**Search over strain along [1-100] under uniaxial stress for a chosen uniaxial stress in VBiS4 (P-6m2)**

For VBiS4 (P-6m2), the strain along [1-100] under uniaxial stress giving a uniaxial stress of -0.88 GPa within 0.20 GPa is sought by calculation (PBE+D3(BJ), VASP). Settings that can be run are limited to -2.4, -1.2, +1.2 and +2.4 %.

The first calculation, at +1.2 %, yields 0.98 GPa. The value is too high. More stretching needs more tensile stress, so the search moves to -2.4 %, which gives -2.00 GPa.

A linear estimate gives about -1.0 %. Run at -1.2 %, nearest possible: -1.00 GPa. The target was -0.88 GPa, and this result is within tolerance. Done.